Of 14 crystals of three elements, one is sought whose effective electron mass is 1.054 mₑ, within 0.040 mₑ. Runs use PBEsol in Quantum ESPRESSO, one candidate after another.

Values of band gap for the candidates come from earlier calculations and are given below.

| candidate | band gap (eV) |
|---|---|
| CdTiO3 (I4/mcm) | 1.768 |
| MgPbF4 (P4/mmm) | 3.651 |
| K2MgI4 (I4/mmm) | 2.502 |
| ZnCdTe2 (P3m1) | 0.699 |
| KTa3O8 (Pmmn) | 3.178 |
| KBiF6 (P4_2/mcm) | 2.946 |
| Au3AsS3 (R3c) | 1.122 |
| Ga4N3F3 (Cm) | 0.577 |
| Cd3SeS2 (Cm) | 0.776 |
| CdPbSe2 (R3m) | 1.006 |
| K3AgBr4 (Pm-3m) | 1.339 |
| LiAgCl2 (P4/mmm) | 1.170 |
| Si5PbN8 (Pm) | 1.572 |
| MgZn4Se5 (R3m) | 1.329 |

Among crystals of three elements, a larger band gap has mostly gone with a larger effective electron mass in earlier results. The search uses this as a guide, within crystals of three elements. For LiAgCl2, the first candidate, the effective electron mass is 0.293 mₑ. The result falls short. Choosing a larger band gap leads to KTa3O8 (3.178 eV), which gives 1.047 mₑ. This is the crystal that was looked for, so the search ends here.